This section identifies which of 14 films with (0001) faces has a work function of 3.596 eV, within 0.070 eV. The work function is calculated for one candidate at a time with r2SCAN in VASP.

Earlier calculations give the mean nearest-neighbour distance of each candidate, as listed in the following table.

\begin{tabular}{lrrr}
\hline
candidate & crystal structure & film & mean nearest-neighbour distance (Å) \\
\hline
Zr3C2(0001) & R-3c & 8.0 Å & 2.26 \\
LiSc(0001) & – & 10 Å, Sc at the surface & 3.05 \\
BaSn3(0001) & P6\_3/mmc & 8.1 Å & 3.19 \\
WSn2(0001) & P6\_222 & 7.5 Å & 2.79 \\
AgAu2(0001) & CdI2 type & 21.1 Å & 2.89 \\
Ni3Sn(0001) & P6\_3/mmc & 6.3 Å & 2.53 \\
LiZn3(0001) & P6\_3/mmc & 6.4 Å & 2.70 \\
Ni3S2(0001) & R32 & 4.7 Å & 2.17 \\
Li3Ga2(0001) & R-3m & 9.2 Å & 2.57 \\
Ti3Sn(0001) & P6\_3/mmc & 4.7 Å & 2.77 \\
La(0001) & hcp & 14.9 Å & 3.68 \\
NbMo3(0001) & R-3m & 4.6 Å & 2.48 \\
Ir3W(0001) & P6\_3/mmc & 8.8 Å & 2.64 \\
WMo2(0001) & CdI2 type & 13.6 Å & 2.64 \\
\hline
\end{tabular}

The choice of candidates rests on a trend seen in earlier results for films with (0001) faces, where a larger mean nearest-neighbour distance mostly comes with a smaller work function. The initial calculation, for LiZn3(0001), yields 4.268 eV. As the result exceeds the target, the next candidate has a larger mean nearest-neighbour distance. This is LiSc(0001), at 3.05 Å, which gives 3.886 eV. The last two results, taken on a straight line, point to a mean nearest-neighbour distance of about 3.32 Å. The closest remaining crystal, BaSn3(0001) with 3.19 Å, gives 3.633 eV. The result matches the target of 3.596 eV within the tolerance, so this is the crystal that was looked for.